We want to find the biaxial strain in the (001) plane at which Al4CoNiRu2 (Cmmm) has a mean nearest-neighbour distance of 2.5030 Å, within 0.0010 Å. The runs are done with PBEsol in VASP. Keep in mind that calculations are available only at -3, -2, -1 and 0 %, so the answer has to be one of these settings.

At 0 %, the first calculation yields 2.5109 Å. So far the result is too high. Recall that stretching a crystal usually moves its atoms apart. Following that, we try -1 % next and obtain 2.5023 Å. That is within the tolerance, which ends the search after two runs. Interpolated between the runs we made, the setting for exactly 2.5030 Å is about -0.92 %.